The question here is which of 11 crystals of space group Fd-3m has a minimum direct gap of 2.24 eV, within 0.20 eV, with the minimum direct gap calculated for one candidate at a time at the HSE06@PBE level in GPAW. Before these calculations, all structures were relaxed using PBE.

Each candidate's mean atomic mass, known from the outset, is collected in the table that follows.

```
candidate  mean atomic mass (u)
HfS2                       80.9
CsAlO2                     48.0
Ga2Ge2O7                   36.1
Sr2Ta2O7                   59.0
CO2                        14.7
RbAlO2                     36.1
In2Ge2O7                   44.3
NaBiSe2                    97.5
NaAlO2                     20.5
KAlO2                      24.5
Sn3N4                      58.9
```

Earlier results for crystals of space group Fd-3m point to a common trend: where the mean atomic mass is higher, the minimum direct gap is mostly smaller. This relation guided the choice of candidates.

1. The search starts with CsAlO2, for which the calculation gives 5.95 eV.
2. Too high a result leads next to NaBiSe2, whose mean atomic mass of 97.5 u is higher, and the calculation gives 2.10 eV.

This crystal is therefore the one that was sought, and the search ended there.